Using r2SCAN in VASP, I searched for the biaxial strain in the (0001) plane at which Ga5InN6 (P3m1) has a mean nearest-neighbour distance of 1.9660 Å, with a tolerance of 0.0008 Å. Only a fixed set of settings was available for the calculations, namely -1.5, 0, +1.5 and +3 %, so the answer has to be one of these.

A first run was made at 0 %, and the result is 1.9606 Å. It is known that stretching a crystal usually moves its atoms apart. As the result up to this point was too low, this pointed towards +1.5 %, which gave 1.9658 Å. Since this is within the tolerance, the search stopped at this point, having taken two runs.